Screening crystals of four elements by effective electron mass

The question here is which of 13 crystals of four elements has an effective electron mass of 0.606 mₑ, within 0.020 mₑ. We calculate the effective electron mass one candidate at a time, with r2SCAN in the unnamed code. Here is the band gap for each candidate, as found in earlier calculations.

```
candidate           band gap (eV)
Si2GeSnO8 (P1)                3.9
BeAl2SiP4 (I-42m)             1.6
ZrHfGe2O8 (I-4)               4.7
LaNbPb2O6 (Pmm2)              2.2
Ag2SnSeS2 (Cmc2_1)            0.5
Ga2In3As2P3 (Imm2)            0.8
SrCaTi2O6 (Cmmm)              2.3
GaIn2AsP2 (Cm)                0.8
MgZnCd2Se4 (Amm2)             1.6
CsLaHf2O6 (Amm2)              3.9
Cs2GePbI6 (Fm-3m)             1.2
Sr2HfSnO6 (Fm-3m)             4.9
Mg2Zn3Te3Se2 (R3m)            1.2
```

In earlier results for crystals of four elements, the effective electron mass was mostly larger where the band gap was larger. We use that to pick the next candidate.

Our first calculation is for Ga2In3As2P3, with a result of 0.063 mₑ.

Since we fell short, the next choice is Si2GeSnO8, with a larger band gap of 3.9 eV. Its result is 0.611 mₑ.

The result lies within the tolerance, which makes this crystal the answer.